# Which of the crystals of space group C2/m has the wanted minimum direct gap

Among 13 crystals of space group C2/m, which one has a minimum direct gap of 0.57 eV, within 0.10 eV? Calculations with r2SCAN in VASP check one candidate at a time. Before these calculations, the structures were relaxed with r2SCAN+D3(BJ). The table below gives the known mean atomic mass of each candidate.

\begin{tabular}{lr}
\hline
candidate & mean atomic mass (u) \\
\hline
Bi2Sb4Te3Se6 & 117.4 \\
BiSbTe3 & 142.7 \\
GaSe & 74.3 \\
ZrMo2O8 & 37.4 \\
AlSe & 53.0 \\
TiSn2S6 & 53.1 \\
GeP & 51.8 \\
BiSbSe3 & 113.5 \\
WMoSe4 & 99.3 \\
SnH4N2F2 & 21.0 \\
AsPTe3 & 97.7 \\
InSe & 96.9 \\
BiI & 167.9 \\
\hline
\end{tabular}

The rule for crystals of space group C2/m is simple. A higher mean atomic mass mostly comes with a smaller minimum direct gap. So mean atomic mass guides the search.

Start with TiSn2S6. The result is 0.94 eV. The result is above the target. We pick a crystal with a higher mean atomic mass. This is GaSe, at 74.3 u. It gives 1.83 eV. The rule of thumb did not hold for GaSe. Its result moved away from the target. The mean atomic mass is not all that counts. The search goes on. To bring the value down, I chose Bi2Sb4Te3Se6, with a higher mean atomic mass of 117.4 u, and it gave 0.63 eV. This crystal fits. The search stops here.